## A search among germanium-doped crystals for a given maximum gap near the Fermi level: progress report

This search covers 10 germanium-doped crystals. The aim is a maximum gap near the Fermi level of 0.8 eV, with a tolerance of 0.1 eV, and the maximum gap near the Fermi level is computed with PBE in VASP for one candidate at a time.

We start from the distance to the site's neighbours of each candidate, which earlier calculations provide:

```json
[
  {"candidate": "AlN", "crystal structure": "zinc blende", "defect": "Ge-doped, cell of 54 atoms", "mean distance to neighbours (Å)": 1.903},
  {"candidate": "ScBiTeO2", "crystal structure": "I4mm", "defect": "Ge-doped, cell of 25 atoms", "mean distance to neighbours (Å)": 2.125},
  {"candidate": "NaMgBO3", "crystal structure": "C2/c", "defect": "Ge-doped, cell of 36 atoms", "mean distance to neighbours (Å)": 1.770},
  {"candidate": "ZrHfSi2O8", "crystal structure": "I-4m2", "defect": "Ge-doped, cell of 36 atoms", "mean distance to neighbours (Å)": 1.745},
  {"candidate": "Cu2ZnSnS4", "crystal structure": "I-4", "defect": "Ge-doped, cell of 32 atoms", "mean distance to neighbours (Å)": 2.307},
  {"candidate": "Al5GaN6", "crystal structure": "Cm", "defect": "Ge-doped, cell of 24 atoms", "mean distance to neighbours (Å)": 2.029},
  {"candidate": "Al2PN", "crystal structure": "P3m1", "defect": "Ge-doped, cell of 36 atoms", "mean distance to neighbours (Å)": 2.452},
  {"candidate": "LuBO3", "crystal structure": "R-3c", "defect": "Ge-doped, cell of 30 atoms", "mean distance to neighbours (Å)": 1.805},
  {"candidate": "AlAgO2", "crystal structure": "R-3m", "defect": "Ge-doped, cell of 28 atoms", "mean distance to neighbours (Å)": 1.941},
  {"candidate": "BP", "crystal structure": "I-4m2", "defect": "Ge-doped, +1.5% biaxial strain in the (001) plane, cell of 32 atoms", "mean distance to neighbours (Å)": 2.245}
]
```

For germanium-doped crystals, previous results suggest that the distance to the site's neighbours and the maximum gap near the Fermi level tend to move in opposite directions: a larger distance to the site's neighbours mostly means a smaller maximum gap near the Fermi level. The search makes use of this. We started with Ge-doped ZrHfSi2O8, which gives 4.6 eV. The target lies lower, so we went to a crystal with a larger distance to the site's neighbours: Ge-doped Al2PN, at 2.452 Å, which gives 0.3 eV. A linear estimate from the two most recent results gives a distance to the site's neighbours of about 2.370 Å. The nearest remaining crystal is Ge-doped Cu2ZnSnS4, with 2.307 Å, and it gives 0.4 eV. Since the value is too low, we picked Ge-doped BP, which has a smaller distance to the site's neighbours of 2.245 Å. The result is 0.8 eV. The result lies close enough to 0.8 eV, which makes this crystal the one we wanted. The search ended after four runs.